Calculations with rev-vdW-DF2 in VASP are used to find the biaxial strain in the (0001) plane at which the minimum direct gap of PbI2 (CdI2 type) comes to 2.099 eV, within 0.006 eV. For this question the available settings are -3, -1.5, 0, +1.5 and +3 %. No other values can be computed.

The result of the first run, at 0 %, is 2.121 eV.

This is too high. With only one run, the direction is not yet known, so a second run is made at +3 %. It gives 2.075 eV.

A linear estimate from the last two results places the target near +1.4 %, so the next run is at +1.5 %, the closest setting. It gives 2.096 eV.

The target, 2.099 eV, is reached within the tolerance, so the search ends.

The following table records each of these runs in sequence, from the first to the last.

```
strain (%),minimum direct gap (eV)
0,2.121
3,2.075
1.5,2.096
```